Among crystals of space group R3m, one with the right effective hole mass

Which of 9 crystals of space group R3m has an effective hole mass of 0.341 mₑ, within 0.010 mₑ? To find out, the effective hole mass is calculated with GLLB-SC in GPAW 26.7.0, one candidate at a time. The structures themselves come from an earlier relaxation with PBEsol. The following table lists the minimum direct gap of the candidates, known from earlier calculations.

| candidate | minimum direct gap (eV) |
|---|---|
| GaAlN2 | 4.4 |
| ZnSiCS | 3.1 |
| NaCNO | 8.4 |
| SiSnC2 | 2.9 |
| Mg3CdSe3S | 3.9 |
| MgCdTe2 | 2.4 |
| MgZnSeS | 3.4 |
| CdPbSe2 | 2.7 |
| MgPbSeS | 2.1 |

Earlier results for crystals of space group R3m show that those with a larger minimum direct gap mostly have a larger effective hole mass. This guides the choice of the next candidate.

The first candidate is MgZnSeS, with an effective hole mass of 0.380 mₑ.

The result is too high. Aiming lower, we pick a candidate with a smaller minimum direct gap, namely ZnSiCS with 3.1 eV, and obtain 0.505 mₑ.

Here the rule of thumb fails: ZnSiCS takes the result away from the target. Clearly the minimum direct gap is not the whole story, and the search goes on. Since the result is too high, the search turns to CdPbSe2, whose minimum direct gap is smaller at 2.7 eV. Its result is 0.644 mₑ.

The value for CdPbSe2 moves the wrong way, showing that more than minimum direct gap matters. The search carries on. Since the result is too high, the search turns to MgPbSeS, whose minimum direct gap is smaller at 2.1 eV. Its result is 0.346 mₑ.

This crystal meets the target, and the search stops here.